This search covers 13 crystals that contain vanadium. The goal is a density of states near the Fermi level of 0.591 states/eV per atom, within 0.010 states/eV per atom. Each candidate is calculated in turn with r2SCAN+rVV10 in the unnamed plane-wave code. The input structures had been relaxed with PBE+D3(BJ).

The mean atomic masses of all candidates are known in advance. They are shown below.

```
candidate  structure  mean atomic mass (u)
VMnSe2S2       P-6m2                 54.66
VSnPbC          Pmm2                 97.22
VPSe2S2         P3m1                 50.66
VMoSeS3         P3m1                 53.67
VAsSe2S2        P3m1                 57.99
VGaSe2S2       P-6m2                 57.12
VInSe2S2        P3m1                 64.64
ScVSe2S2        P3m1                 52.99
VWS4           P-6m2                 60.50
VCoSe2S2       P-6m2                 55.32
VBiSe2S2        P3m1                 80.33
VFeSe2S2       P-6m2                 54.81
HfVS4           P2/m                 59.61
```

For crystals that contain vanadium, earlier data link mean atomic mass and density of states near the Fermi level. A higher mean atomic mass mostly comes with a higher density of states near the Fermi level. The search follows this link.

The first crystal tried is VFeSe2S2, with a density of states near the Fermi level of 0.323 states/eV per atom. This is too low. So a crystal with a higher mean atomic mass is next: VBiSe2S2, with 80.33 u. It gives 0.377 states/eV per atom. The result is below the target. The next candidate should have a higher mean atomic mass. That is VSnPbC, at 97.22 u, which gives 0.587 states/eV per atom. This crystal is the one that was searched for.